# Screening of crystals of space group R3m for a target Debye temperature

Which of 10 crystals of space group R3m has a Debye temperature of 469 K, within 10 K? Candidates are calculated one after another with PET-OMat-S, run in UPET 0.3.1. The candidates and their volume per atom, taken from earlier calculations:

\begin{tabular}{lr}
\hline
candidate & volume per atom (Å³) \\
\hline
SiGe3Sn3C & 23.9 \\
AlGaBi2 & 33.8 \\
AlCoNi2 & 11.5 \\
Ta3WMo3 & 16.8 \\
GeS & 21.1 \\
MnHgTe2 & 34.2 \\
CrCuAsBr & 20.7 \\
ScAlIn2N4 & 11.5 \\
Al2Ga3SbAs4 & 24.9 \\
YSc2Ga2N5 & 11.4 \\
\hline
\end{tabular}

Among crystals of space group R3m, a larger volume per atom has mostly gone with a lower Debye temperature in earlier results. The choice is guided by this.

1. The first candidate is Ta3WMo3, with a Debye temperature of 314 K.
2. Below target, so the next candidate has a smaller volume per atom: YSc2Ga2N5 at 11.4 Å³, giving 493 K.
3. The result is too high, so a crystal with a larger volume per atom is taken next: AlCoNi2, with 11.5 Å³. It gives 475 K.

This crystal matches the target, so the search is stopped. Total: three runs.